To identify which of 12 crystals of four elements has a minimum direct gap of 0.9 eV within 0.1 eV, we compute the minimum direct gap of individual candidates sequentially with revTPSS in VASP. The geometries used here were obtained from an earlier relaxation with LDA. For every candidate, the mean atomic mass is available beforehand and is summarized in the table.

```
candidate           mean atomic mass (u)
SiGeSn2N4 (Pmc2_1)                  49.3
Li2TaNbO6 (R-3)                     38.4
Mg2SiGeN4 (P2_1)                    25.7
Sc2AlInN4 (P2/m)                    36.0
MgCdSn2O4 (Pm)                      54.8
Li2NbBiO6 (R-3)                     41.2
BaCaZr2O6 (Pm)                      45.6
ZrTiGe2O6 (I4mm)                    38.0
ZnCdHgS3 (Imm2)                     79.1
HfTiPb2O6 (P4/mmm)                  73.7
TiSnPb2O6 (P4/mmm)                  67.7
Lu2AlGaO6 (P-6m2)                   54.3
```

As earlier results for crystals of four elements show, candidates whose mean atomic mass is higher usually have a minimum direct gap that is smaller. The search is steered by this trend.

We begin with TiSnPb2O6, for which the minimum direct gap comes out as 1.9 eV.

With the result too high, ZnCdHgS3 is selected for its higher mean atomic mass (79.1 u). Its calculated value is 0.9 eV.

Accordingly, this is the crystal in question, and the search ends here.